# Locating the share of S replaced by Se at which SiS2 (CdI2 type) reached the desired mean nearest-neighbour distance

Calculations with LDA in VASP were made to find at which share of S replaced by Se the mean nearest-neighbour distance of SiS2 (CdI2 type) would come to 2.371 Å, with a tolerance of 0.010 Å. Only the settings 0, 25, 50, 87.5 and 100 % were open to calculation.

Starting at 0 %, the calculation gave 2.295 Å. The opening run sat at the limit of the available settings and fell short of the target. With every remaining setting lying on one side, 25 % followed and gave 2.323 Å. A straight line through the last two runs reached the target at about 68 %. The nearest available setting was 50 %, which gave 2.350 Å. The last two runs, joined by a straight line, pointed to about 69 %. The next run was therefore made at 87.5 %, the nearest setting available, and gave 2.406 Å. The results for 50 % and 87.5 %, two neighbouring settings, bracketed the target of 2.371 Å without either lying within the tolerance, so no setting was found. The closest result, 2.350 Å, came from 50 %. A linear estimate put the crossing at about 64 %.